The task is to find, among 16 films with (111) faces, one with a surface energy of 3.318 J/m², within 0.100 J/m². Candidates are calculated one by one with PBEsol in GPAW 26.7.0.

Earlier calculations give the mean nearest-neighbour distance for each candidate. The values are listed below.

```json
[
  {"candidate": "Cs2TiCl6(111)", "crystal structure": "Fm-3m", "film": "11.8 Å", "mean nearest-neighbour distance (Å)": 2.61},
  {"candidate": "Fe3Ge(111)", "crystal structure": "Cu3Au type", "film": "4.2 Å", "mean nearest-neighbour distance (Å)": 2.45},
  {"candidate": "Ni(111)", "crystal structure": "fcc", "film": "6.0 Å", "mean nearest-neighbour distance (Å)": 2.43},
  {"candidate": "YIn3(111)", "crystal structure": "Cu3Au type", "film": "7.9 Å", "mean nearest-neighbour distance (Å)": 3.15},
  {"candidate": "Li3As(111)", "crystal structure": "Cu3Au type", "film": "4.5 Å", "mean nearest-neighbour distance (Å)": 2.64},
  {"candidate": "Fe(111)", "crystal structure": "bcc", "film": "5.6 Å", "mean nearest-neighbour distance (Å)": 2.36},
  {"candidate": "Al3Rh(111)", "crystal structure": "Cu3Au type", "film": "4.4 Å", "mean nearest-neighbour distance (Å)": 2.68},
  {"candidate": "La2MnGa6(111)", "crystal structure": "Fm-3m", "film": "5.1 Å", "mean nearest-neighbour distance (Å)": 2.61},
  {"candidate": "Cs2HfCl6(111)", "crystal structure": "Fm-3m", "film": "5.9 Å", "mean nearest-neighbour distance (Å)": 2.69},
  {"candidate": "MgPd3(111)", "crystal structure": "Cu3Au type", "film": "9.0 Å", "mean nearest-neighbour distance (Å)": 2.74},
  {"candidate": "Sc3Sn(111)", "crystal structure": "Cu3Au type", "film": "7.7 Å", "mean nearest-neighbour distance (Å)": 3.12},
  {"candidate": "TaCo3(111)", "crystal structure": "Cu3Au type", "film": "6.2 Å", "mean nearest-neighbour distance (Å)": 2.49},
  {"candidate": "Pt(111)", "crystal structure": "fcc", "film": "4.5 Å", "mean nearest-neighbour distance (Å)": 2.77},
  {"candidate": "Mo(111)", "crystal structure": "bcc", "film": "5.4 Å", "mean nearest-neighbour distance (Å)": 2.51},
  {"candidate": "NbCo3(111)", "crystal structure": "Cu3Au type", "film": "4.1 Å", "mean nearest-neighbour distance (Å)": 2.42},
  {"candidate": "Sc3In(111)", "crystal structure": "Cu3Au type", "film": "5.2 Å", "mean nearest-neighbour distance (Å)": 3.08}
]
```

Earlier work on films with (111) faces links mean nearest-neighbour distance to surface energy. A larger mean nearest-neighbour distance mostly comes with a lower surface energy. The choice of candidates follows this.

We start with Cs2HfCl6(111), which gives 0.062 J/m². The value falls short. A smaller mean nearest-neighbour distance should help, so Fe(111) (2.36 Å) is next. It gives 3.267 J/m². Its result meets the target of 3.318 J/m². This crystal is the answer.